How the density of AlInAs2 (P-3m1) depends on pressure

For AlInAs2 (P-3m1), I searched for the pressure that gives a density of 4.703 g/cm³, within 0.020 g/cm³. The runs used rVV10 in the unnamed plane-wave code. At the moment the only settings I can compute are 0, 1, 2 and 3 GPa.

I started at 3 GPa. That gives 4.901 g/cm³. The current value is too high. The relevant fact here is that pressure raises the density. Following it, the next setting is 2 GPa. That run gives 4.807 g/cm³. A linear estimate through the last two runs points to about 0.9 GPa. 1 GPa is the nearest setting available, and it gives 4.702 g/cm³. That is within the tolerance, so the search stops here.